Which of 10 crystals that contain indium has a minimum direct gap of 1.65 eV, within 0.10 eV? We calculate the minimum direct gap for one candidate at a time, with evGW0@r2SCAN in VASP. All structures are first relaxed with r2SCAN. Only then do we compute the values. Each candidate comes with a known mean atomic mass, listed below.

```
candidate    structure  mean atomic mass (u)
InCu2BSe4          I-4                 71.08
In2O3             C2/m                 55.53
AlGa2In2As5        R3m                 77.07
Sc2In2As3F3         C2                 60.13
GaIn6As7            R3                 91.65
LiInO2        I4_1/amd                 38.44
MgIn2Se4         I-42m                 81.40
Hf2InCuO6           R3                 63.13
LiInS2           I-42d                 46.47
AlGa2In2P5         R3m                 55.09
```

Among crystals that contain indium, a higher mean atomic mass mostly goes with a smaller minimum direct gap, as earlier results show. This guides our next pick. The search begins with LiInO2, at a minimum direct gap of 4.31 eV. We need a lower value, so we move to a higher mean atomic mass. InCu2BSe4 has 71.08 u and gives 1.41 eV. Fit a straight line to the last two results. The target sits at a mean atomic mass of about 68.38 u. Hf2InCuO6, with 63.13 u, is the best match left and yields 2.87 eV. Compare the remaining candidates with the range from 63.13 u to 71.08 u. The results so far and the search rule put the wanted mean atomic mass inside this range. No untried candidate lies inside it. The search therefore ends without a result. Of the crystals computed, InCu2BSe4 gives the closest value, 1.41 eV.